Finding the number of layers that gives HfSeS (P3m1) a chosen band gap

This section determines the number of layers that brings the band gap of HfSeS (P3m1) to 1.13 eV within 0.01 eV. The calculations use LAK in VASP 6.6.1. A relaxation with PBE+D3(BJ) precedes these calculations and fixes the crystal structures. The calculations cover only the settings 1, 2, 3 and 4 layers.

The search opens with a run at 4 layers. It yields 1.09 eV. With the first run at the outermost setting and its value too low, all remaining settings lie on a single side. The calculation therefore continues with 2 layers, which yields 1.19 eV. Since the target falls between the values at 2 layers and 4 layers, the next run goes to 3 layers, which lies between them. We obtain 1.13 eV. The value falls within the tolerance, which concludes the search.